### Finding a crystal with a set maximum zone-centre phonon frequency without LO shift among crystals that contain chromium

Which of 12 crystals that contain chromium has a maximum zone-centre phonon frequency without LO shift of 573 cm⁻¹, within 10 cm⁻¹? To answer this, the maximum zone-centre phonon frequency without LO shift was calculated one candidate at a time using PET-OMat-S in UPET 0.3.1. For each of the candidates, the bulk modulus had already been calculated previously, and the values are listed below.

\begin{tabular}{lrr}
\hline
candidate & structure & bulk modulus (GPa) \\
\hline
Cr2WN3 & P-6m2 & 223.97 \\
CrAlFe2 & Heusler & 193.24 \\
Ti2CrAl12Mo & P4/mmm & 109.33 \\
ZrCr2N3 & P-3m1 & 182.06 \\
Nb2CrN3 & P-6m2 & 271.55 \\
TiCrAlC & P-3m1 & 141.99 \\
ZrTi2CrC4 & C2/m & 227.12 \\
Ta5CrC6 & C2/m & 305.53 \\
LaCrSO2 & P4/mmm & 128.97 \\
Nb3CrN4 & R-3m & 273.87 \\
MnCrB8 & C2/m & 269.40 \\
CrWMo6N8 & Pm & 346.97 \\
\hline
\end{tabular}

Previous results for crystals that contain chromium reveal a tendency for a higher bulk modulus to accompany a higher maximum zone-centre phonon frequency without LO shift, and the candidates were chosen with this in mind. The search begins with LaCrSO2, for which the calculation gives 460 cm⁻¹. Since the result is too low, I chose a crystal with a higher bulk modulus next, namely ZrCr2N3 (182.06 GPa), and it gives 566 cm⁻¹. Since this result lies within the tolerance, this crystal is the one being looked for, and the search was complete after two runs.